So, for Ba2FePbO6 (Fm-3m), we're looking for the pressure where the lattice parameter a comes out at 8.0367 Å, within 0.0100 Å. Each run is a PBEsol calculation in Quantum ESPRESSO. Before guessing, remember that the setting can only be 0, 3, 6, 9 and 12 GPa, because those are the runs we are able to do.

At 0 GPa, the first calculation comes out at 8.1908 Å.

With the value too high, and given that pressure usually shortens the lattice parameters, the next setting to try is 3 GPa. It gives 8.1336 Å.

From a linear estimate based on the last two runs, the target should be near 8.1 GPa, so the next run is at 9 GPa, the nearest available, giving 8.0325 Å.

This one meets the target, since 9 GPa gives 8.0325 Å, and we needed three runs to get there.